Runs at different values of the pressure were performed with PBEsol in VASP 6.6.1 in order to bring the lattice parameter a of BaAlGeH (P3m1) to 4.310 Å, within 0.007 Å. Runs are possible at 0, 2, 4 and 8 GPa only, and no other settings were considered.

Starting at 0 GPa, the calculation yields 4.329 Å. Because pressure usually shortens the lattice parameters, and the current value is too high, the search was moved to 4 GPa. There, 4.269 Å was obtained.

Assuming a linear dependence between the last two points, the target would be reached at about 1.3 GPa. At 2 GPa, the nearest setting available, 4.296 Å is obtained. No setting was found within the tolerance. The target, 4.310 Å, falls between the values for the neighbouring settings 0 GPa and 2 GPa, of which 2 GPa comes closest with 4.296 Å. A straight line between them gives the target at approximately 1.2 GPa.